What we set out to find was the share of Cd replaced by Mg that brought the Poisson's ratio of ZnCdO2 (P-4m2) to 0.351 within 0.002, using MACE-MPA-0 calculations in MACE 0.3.16. Only the settings 0, 33.3, 66.7 and 100 % are admissible for the calculations.

Our first try was at 33.3 %, which came out at 0.368. Since the result was too high and one run said nothing about the direction, the next run went at 66.7 %. It came out at 0.351. This was close enough to 0.351, so no further runs were needed.